# Finding the pressure that gives BAs (zinc blende) a chosen elastic constant C11

In this search, the setting that changes is the pressure, and the goal is an elastic constant C11 of 300 GPa for BAs (zinc blende), within 2 GPa. All runs use PBEsol in Quantum ESPRESSO 7.5. It helps to keep in mind that the calculations cover just 0, 2.5, 5 and 10 GPa, and nothing beyond these settings.

A first calculation at 0 GPa yields 278 GPa. The first run already used a setting at one end of the available range, and its result came out too low. That leaves only settings on one side to try, so the next run uses 5 GPa. It gives 301 GPa.

The target of 300 GPa has now been reached closely enough, and the search finishes after two runs. Interpolated between the runs, the point of exactly 300 GPa lies near 4.78 GPa.